At what biaxial strain in the (010) plane does the strain normal to the plane of GaAl3N4 (Pm) reach -0.51 %, within 0.10 %? We answer this with calculations using MACE-MPA-0+D3(BJ) in MACE 0.3.16. Only the following settings are available for runs: -2, -1, +1 and +2 %.

At +2 %, the starting point, the result is -1.09 %. Because a crystal that is stretched in a plane usually gets thinner across it, a result that is too low points toward -1 %. Running at -1 %, we obtain 0.65 %. Drawing a straight line through the last two results, we expect the target near +1.0 %. We run at +1 %, the closest setting available, and obtain -0.58 %. Since this is within the tolerance, the search is finished after three runs.

It helps to see all the runs together. The table gives them in the order in which they were done.

```
strain (%),normal strain (%)
2,-1.09
-1,0.65
1,-0.58
```